GaIn3S6 (R3): effective hole mass against biaxial strain in the (0001) plane

The effective hole mass of GaIn3S6 (R3) should come to 0.753 mₑ, within 0.008 mₑ. Runs with r2SCAN in VASP 6.6.1 search for the biaxial strain in the (0001) plane that gives it. We can run at -3, -1.5, 0, +1.5 and +3 % only.

A first run at -3 % yields 0.604 mₑ. The opening run took the outermost setting and fell short of the target. This leaves a single direction open. Moving to 0 % gives 0.688 mₑ.

From the last two runs, a straight line points to about +2.3 %. Running at the nearest setting, +3 %, gives 0.756 mₑ. With this result inside the tolerance, the search is complete.

The runs described above are listed below in the order they were made.

```
strain (%)  hole mass (mₑ)
-3                   0.604
0                    0.688
3                    0.756
```